Dependence of the strain normal to the plane of Ti2Al2RhRu3 (P4/mmm) on biaxial strain in the (001) plane

We sought the biaxial strain in the (001) plane at which the strain normal to the plane of Ti2Al2RhRu3 (P4/mmm) reaches -1.234 % within 0.100 %, using r2SCAN calculations in VASP. Calculations are available only at the following settings: -2, -1, +1 and +2 %.

The first run, at -1 %, gives 0.680 %. Because a crystal that is stretched in a plane usually gets thinner across it, a value that is too high indicates on which side the target lies. The next run was therefore made at +1 % and yielded -0.597 %.

The straight line through the last two points meets the target at roughly +2.0 %. We therefore ran +2 %, the nearest available setting, and obtained -1.168 %. This agrees with the target of -1.234 % within the tolerance, and the search ends after three runs.